Calculations with PBE+D3(BJ) in VASP 6.6.1 were used to determine the biaxial strain in the (001) plane at which the volume per atom of Cs2NaAlCl6 (Fm-3m) reaches 26.281 Å³, within 0.050 Å³. No settings other than -3, -2, -1 and 0 % were considered in the calculations.

The first run, at -3 %, gives 25.943 Å³.

The next run used -2 %, which gave 26.285 Å³. This setting was chosen on the side indicated by physics, since stretching a crystal usually gives it more volume and the preceding value was too low.

This value lies within the tolerance, so the search was concluded after two runs.